This section records a search among 12 crystals of space group Cmmm for one with a Debye temperature of 457 K, with a tolerance of 20 K. Candidates are calculated one after another with PET-OMat-S using UPET 0.3.1. The search is guided by the mean atomic mass, known for all candidates and given below.

| candidate | mean atomic mass (u) |
|---|---|
| YSc2InN4 | 44 |
| Al3PtRu2 | 80 |
| MgTa2O6 | 54 |
| Al2In2SbAs2P | 73 |
| YAl3N4 | 28 |
| Hf3CN2 | 96 |
| YRh2ReSi2 | 90 |
| Cs2Pb2BrCl5 | 94 |
| Fe4Co3Pd | 63 |
| CrNi5 | 58 |
| Ta3VO8 | 60 |
| ZrHf2VN4 | 69 |

For crystals of space group Cmmm, previous results indicate that the mean atomic mass and the Debye temperature tend to move in opposite directions, a higher mean atomic mass mostly accompanying a lower Debye temperature. The next candidate is chosen with this in mind.

1. The first candidate is Cs2Pb2BrCl5, with a Debye temperature of 135 K.
2. The result is below the target, which points to a crystal with a lower mean atomic mass. CrNi5, whose mean atomic mass is 58 u, gives 498 K.
3. A straight line through the last two results puts the target at a mean atomic mass of about 62 u. Of the candidates left, Fe4Co3Pd comes closest (63 u), and it gives 346 K.
4. The last two results, taken on a straight line, point to a mean atomic mass of about 59 u. Of those still untried, Ta3VO8 (60 u) lies closest, and it gives 457 K.

The search therefore ends here, after four runs, with this crystal as the answer.